The question is at which pressure the volume per atom of MoN2 (P6_3/mmc) reaches 9.274 Å³, within 0.020 Å³. Calculations with PET-OMat-S+D3(BJ) in UPET 0.3.1 answer it. Runs are possible only at the following settings: 0, 5, 10, 15 and 20 GPa.

The first setting is 10 GPa. It yields 9.146 Å³. The current value is too low. It is known that pressure lowers the volume per atom. The next setting is chosen on that basis. The run uses 0 GPa. It gives 9.399 Å³. Drawing a straight line through the last two runs puts the target at about 4.9 GPa. The run is made at 5 GPa, as close as possible. It gives 9.268 Å³. This matches the target of 9.274 Å³ closely enough. The search ends.

The table that follows records each run of the procedure above in its order of execution.

```
pressure (GPa)  volume per atom (Å³)
10                             9.146
0                              9.399
5                              9.268
```